For C (diamond), the question is which biaxial strain in the plane normal to [001] gives an energy above the undeformed crystal of 4.0 meV/atom within 1.0 meV/atom. Each run is an r2SCAN calculation in the unnamed plane-wave code. Calculations are available only at +0.5, +1, +1.5, +2, +2.5 and +3 %.

First run: +0.5 %, giving 1.0 meV/atom. The current result is too low, and the energy rises as the crystal is deformed further. The search therefore moves to +1 %. This gives 4.2 meV/atom. With this run the target of 4.0 meV/atom is reached within the tolerance, after two runs in all.